Take VW2CN2 (Cm). Which biaxial strain in the (010) plane gives it an in-plane stress of 23.47 GPa, to within 3.00 GPa? We'll find out by running PBEsol in VASP. The choices are -3, -1.5, +1.5 and +3 %. Those are the only settings we can run.

First run: +1.5 %. Result: 12.95 GPa.

So far the value is too low. We know that more stretching needs more tensile stress. So the next setting is +3 %. It gives 24.43 GPa.

This one is within the tolerance. So we are finished. It took two runs.